### A target formation energy among crystals of space group P-3m1 that contain iodine

Which of 15 crystals of space group P-3m1 that contain iodine has a formation energy of −0.52 eV/atom, within 0.03 eV/atom? Candidates are calculated one at a time, using PBE+D3(BJ) in VASP.

Known values of the mean nearest-neighbour distance, from earlier calculations, are as follows:

| candidate | mean nearest-neighbour distance (Å) |
|---|---|
| La2PI2 | 3.072 |
| CdB2I8 | 2.315 |
| LiInI4 | 2.978 |
| GaPI | 2.641 |
| GaBiI | 2.955 |
| InAuI4 | 3.009 |
| SnPb3I8 | 3.212 |
| CuB2I8 | 2.297 |
| CdI2 | 3.001 |
| MgB2I8 | 2.307 |
| InCuI4 | 2.933 |
| Sn3PbI8 | 3.193 |
| CaB2I8 | 2.320 |
| GaSbI | 2.922 |
| InAgI4 | 3.013 |

Earlier results for crystals of space group P-3m1 that contain iodine show a trend. Those with a larger mean nearest-neighbour distance mostly have a lower formation energy. This guides the choice. Candidate one is CdB2I8. Result: −0.28 eV/atom. That is too high. The next candidate has a larger mean nearest-neighbour distance: GaPI, at 2.641 Å. It gives −0.01 eV/atom. The result for GaPI moved away from the target. This goes against the rule of thumb. The mean nearest-neighbour distance alone does not decide the outcome. To lower the result, a crystal with a larger mean nearest-neighbour distance is required, and InAgI4, with 3.013 Å, is selected. It gives −0.54 eV/atom. This crystal meets the target of −0.52 eV/atom. The search stops.